Search over 9 crystals that contain selenium for a mean nearest-neighbour distance of 2.08 Å, within 0.02 Å. One WC calculation per candidate, run in GPAW.

Each candidate's mean atomic mass is known in advance, as follows:

| candidate | mean atomic mass (u) |
|---|---|
| ZnCd2SeS2 (I-4m2) | 72 |
| K3NaTeSeO6 (P3) | 37 |
| Ga2TeSeS (Cc) | 76 |
| Cd3HgSe2S2 (P3m1) | 95 |
| CaBeSeS (P3m1) | 40 |
| CdSe (wurtzite) | 96 |
| Ge3Te2Se (I4/mmm) | 92 |
| BaSe (rock salt) | 108 |
| Zn2TeSe (Pmc2_1) | 84 |

For crystals that contain selenium, earlier results link mean atomic mass and mean nearest-neighbour distance: where the mean atomic mass is higher, the mean nearest-neighbour distance is mostly larger as well. This sets the order of the search.

1. The search starts at Ge3Te2Se, which gives a mean nearest-neighbour distance of 2.84 Å.
2. Above target. Next is K3NaTeSeO6, with a lower mean atomic mass of 37 u: 2.08 Å.

This crystal matches the target within the tolerance, which ends the search after two runs.